Calculations with r2SCAN in GPAW determine at which biaxial strain in the (001) plane the band gap of MoTeSe (Pm) comes to 0.53 eV within 0.01 eV. The crystal structures come from a prior relaxation with rev-vdW-DF2. The available settings are limited to -0.8, 0, +0.8 and +1.6 %.

A first run at 0 % gives a value of 0.76 eV.

The result lies above the target, so we probe +1.6 % to see which way the value moves. This run gives 0.53 eV.

This lies within the tolerance of the target, and the search ends here.